Candidates from a set of 14 crystals that contain germanium are calculated one at a time with rev-vdW-DF2 in VASP, until one shows an elastic constant C12 of 84.2 GPa within 4.0 GPa. Earlier calculations report the volume per atom of all candidates, and the table below summarises these values.

| candidate | structure | volume per atom (Å³) |
|---|---|---|
| GePbBr6 | P312 | 34.519 |
| GeSe2 | CdI2 type | 22.958 |
| GeSe | P6_3mc | 24.043 |
| GeSe | rock salt | 22.415 |
| La2GeCl2 | R-3m | 30.352 |
| GeIBr | P3m1 | 32.390 |
| La2GeBr2 | R-3m | 33.199 |
| Ge2TeSe | P4/mmm | 24.729 |
| Ge3Te2Se | P3m1 | 25.969 |
| GeS2 | P4_2/nmc | 22.191 |
| GePbC2 | P-6m2 | 18.053 |
| GePbO2 | P4mm | 16.508 |
| GeSnO2 | P4/nmm | 16.037 |
| AlGePS | P3m1 | 22.015 |

Among crystals that contain germanium, a larger volume per atom mostly goes with a lower elastic constant C12 in earlier results. We use this trend to choose the next candidate.

1. We start with La2GeCl2, whose elastic constant C12 comes out at 22.2 GPa.
2. Being below the target, this points to a crystal with a smaller volume per atom, and AlGePS, at 22.015 Å³, yields 28.0 GPa.
3. Since the result is too low, the next candidate has a smaller volume per atom. For GePbO2 (16.508 Å³), we obtain 82.4 GPa.

This crystal therefore matches the target of 84.2 GPa, and the search stops after three runs.